# The formation energy of crystals that contain aluminium and the choice of a suitable crystal

Among 11 crystals that contain aluminium, one is sought whose formation energy equals -0.76 eV/atom within 0.07 eV/atom. The candidates are calculated one after the other with PBEsol in VASP.

Earlier calculations give the following values of mean nearest-neighbour distance for the candidates.

| candidate | structure | mean nearest-neighbour distance (Å) |
|---|---|---|
| AlGaPt10P2 | Pmmm | 2.5161 |
| Hf3Ti3Al2Pt | Amm2 | 2.7242 |
| Al4NiCu2Pt | P4/mmm | 2.5463 |
| Sc2AlSb3 | P-6m2 | 2.8900 |
| Al2Ag2SeS3 | C2 | 2.3394 |
| AlInB3N5 | Cm | 1.6643 |
| KAlSnO4 | P31c | 1.9378 |
| AlIn2AsP2 | Imm2 | 2.4407 |
| AlGaTl2Se4 | I-42m | 2.6154 |
| Al9Co4Ni2 | R3 | 2.4073 |
| YTiAl2O6 | P4/mmm | 1.9573 |

Among crystals that contain aluminium, a larger mean nearest-neighbour distance has in earlier results mostly gone with a higher formation energy, and the search is guided accordingly. The first candidate is KAlSnO4, whose formation energy comes out as -2.14 eV/atom. The result lies below the target. The next choice is therefore Al4NiCu2Pt, whose mean nearest-neighbour distance of 2.5463 Å is larger. Its result is -0.52 eV/atom. The last two results, joined by a straight line, point to a mean nearest-neighbour distance of about 2.4562 Å. The nearest candidate left is AlIn2AsP2 (2.4407 Å), which gives -0.30 eV/atom. The rule of thumb fails for AlIn2AsP2, whose result moved away from the target. The mean nearest-neighbour distance is thus not decisive on its own, and further candidates are calculated. Since the value is too high, a candidate with a smaller mean nearest-neighbour distance is chosen, namely Al2Ag2SeS3 (2.3394 Å). The calculation gives -0.71 eV/atom. This crystal is therefore the one sought, and the search ends.